Which pressure gives ScB2 (P6/mmm) the wanted Fermi velocity

I looked for the pressure at which the Fermi velocity of ScB2 (P6/mmm) comes to 6.24 ×10⁵ m/s, within 0.01 ×10⁵ m/s, using LDA in GPAW. Runs are possible only at 0, 5, 10, 15 and 20 GPa.

The first setting is 0 GPa. The result is 6.04 ×10⁵ m/s. With the first run at the limit of the range giving a value that was too low, every remaining setting lies on one side of it. Next in line was 10 GPa, which gave 6.15 ×10⁵ m/s.

A linear estimate through the last two runs gives about 18.2 GPa. 20 GPa is the nearest setting there, with 6.24 ×10⁵ m/s. This meets the target of 6.24 ×10⁵ m/s within the tolerance, and the search stops after three runs.